At which share of B replaced by Al does the band gap of BN (single layer) reach 4.64 eV, within 0.08 eV? Calculations with PBEsol in GPAW 26.7.0 answer this. Calculations are available only at the following settings: 0, 25, 50, 75 and 100 %.

At 75 %, the first calculation gives 2.98 eV.

This is too low, and a single run does not show which way to go. So a second run is made at 25 %. It gives 4.19 eV.

If we draw a straight line through the last two results, it meets the target near 6 %. We run at 0 %, the closest setting available, and obtain 4.65 eV.

This lies close enough to the target, and we stop here.